Candidate search by minimum direct gap across crystals of space group I4/mmm that contain oxygen

This memo reports a search among 13 crystals of space group I4/mmm that contain oxygen for one with a minimum direct gap of 2.068 eV, to within 0.080 eV. Candidates are calculated one after another with PBE using SIESTA.

Known values of the mean nearest-neighbour distance, from earlier calculations, are as follows.

\begin{tabular}{lr}
\hline
candidate & mean nearest-neighbour distance (Å) \\
\hline
Sr2HfO4 & 2.1774 \\
Sr4Sb2O & 2.8689 \\
Sr2ZrO4 & 2.1870 \\
Hf2Pb3O7 & 2.2136 \\
Sr4As2O & 2.7600 \\
K4I2O & 2.9148 \\
Li3AsO4 & 1.9463 \\
Bi2SO2 & 2.5361 \\
Mg2CdO3 & 2.1440 \\
Mg3Cd2O5 & 2.1941 \\
K2HgO2 & 2.2780 \\
Sr2TiO4 & 2.1252 \\
Sc2SO2 & 2.2713 \\
\hline
\end{tabular}

Among crystals of space group I4/mmm that contain oxygen, a larger mean nearest-neighbour distance has mostly gone with a smaller minimum direct gap in earlier results, and the search uses this as a guide.

A first calculation for Sr2ZrO4 returns 3.290 eV.

With the result too high, the search moves to Sr4As2O, whose mean nearest-neighbour distance is 2.7600 Å, a larger value. It yields 1.391 eV.

The next choice follows a straight line through the last two results, which reaches the target at a mean nearest-neighbour distance near 2.5557 Å. Nearest remaining is Bi2SO2 (2.5361 Å), with 1.462 eV.

With the result too low, the search moves to K2HgO2, whose mean nearest-neighbour distance is 2.2780 Å, a smaller value. It yields 1.984 eV.

Drawing a straight line through the last two points places the target near a mean nearest-neighbour distance of 2.2365 Å. Hf2Pb3O7 (2.2136 Å) is nearest among those left and gives 2.108 eV.

Target of 2.068 eV met. This crystal is the one the search was after.